# The band gap of ZnGeN2 (R-3m) as a function of biaxial strain in the (10-10) plane, and where it meets the target

The aim here is a band gap of 0.61 eV for ZnGeN2 (R-3m), accurate to 0.01 eV, and the setting to vary is the biaxial strain in the (10-10) plane. All runs use PBEsol in FLEUR. It is worth stating the constraint explicitly: the only settings available for runs are 0, +0.5, +1 and +1.5 %.

At 0 %, the starting point, the result is 0.76 eV.

With the first run at one end of the range and its value too high, there is only one direction left to search. +1 % comes next and yields 0.61 eV. With this the target of 0.61 eV is reached within the tolerance, and the search ends after two runs.